We want to find the share of Ge replaced by Ga at which Ge4Te3S (Cm) has a lattice parameter a of 11.8618 Å, within 0.0060 Å. The runs are done with r2SCAN in the unnamed plane-wave code. Keep in mind that calculations are available only at 0, 4.17, 6.25 and 12.5 %, so the answer has to be one of these settings.

We start at 6.25 % and obtain 11.8925 Å. Too high. To learn which direction helps, we make a second run at 12.5 % and obtain 11.8617 Å. That is close enough to the target of 11.8618 Å, and the search ends after two runs.